At which strain along [111] under uniaxial stress does the density of BP (zinc blende) come to 2.91 g/cm³, within 0.01 g/cm³? Calculations with PBE in the unnamed plane-wave code answer the question. For this question, the data set offers runs at -1.5, 0, +1.5 and +3 % and nowhere else.

The search begins at 0 %, which gives 2.95 g/cm³.

The current value is too high, and stretching a crystal usually lowers its density. The search therefore continues with +1.5 %, where it finds 2.91 g/cm³.

The target, 2.91 g/cm³, is reached within the tolerance, and the search stops.